At what pressure does the lattice thermal conductivity at 300 K of NaTlO2 (R-3m) reach 6.00 W/(m K), within 0.08 W/(m K)? Calculations with PBEsol in VASP answer this. Runs are possible only at 0, 1.5, 3 and 4.5 GPa.

At 0 GPa, the result is 5.39 W/(m K). The result is too low, and the first run sat at the edge of the range. So only one direction is left. Running 3 GPa gives 6.50 W/(m K). A straight line through the last two runs reaches the target near 1.6 GPa. The nearest available setting is 1.5 GPa, which gives 5.98 W/(m K). This is within the tolerance. The search ends.